**Searching crystals of four elements for a wanted density**

The task: among 12 crystals of four elements, find one whose density is 3.28 g/cm³, within 0.20 g/cm³. We run PET-MAD-S 1.6 in UPET for one crystal at a time.

Here is the mean atomic mass of each candidate. These values are already known.

<table>
<tr><th>candidate</th><th>mean atomic mass (u)</th></tr>
<tr><td>LuYMgOs (F-43m)</td><td>119.6</td></tr>
<tr><td>Ba2SrP2O8 (R-3m)</td><td>42.5</td></tr>
<tr><td>Hg10TeSe8S (Cm)</td><td>139.9</td></tr>
<tr><td>La2Pd3IrSi4 (P4mm)</td><td>90.2</td></tr>
<tr><td>SiGe8SnC2 (Cm)</td><td>62.7</td></tr>
<tr><td>ZnCd3Te2S2 (Cmm2)</td><td>90.2</td></tr>
<tr><td>CdCu2SiTe4 (Aem2)</td><td>97.2</td></tr>
<tr><td>ScAlInN3 (I4mm)</td><td>38.1</td></tr>
<tr><td>Zr2TaNbSi4 (Pmmm)</td><td>71.1</td></tr>
<tr><td>Sc3Al2BN6 (P3m1)</td><td>23.6</td></tr>
<tr><td>In4Sb2AsP (P222)</td><td>101.1</td></tr>
<tr><td>Cs2AuAsCl6 (Fm-3m)</td><td>75.0</td></tr>
</table>

We can lean on earlier results for crystals of four elements. In those, crystals with a higher mean atomic mass mostly had a higher density. The choice follows this trend. We start with Ba2SrP2O8. The result is 4.99 g/cm³. We are above the target. So we look for a lower mean atomic mass. Sc3Al2BN6, at 23.6 u, gives 3.34 g/cm³. It meets the target within the tolerance. We have found our crystal.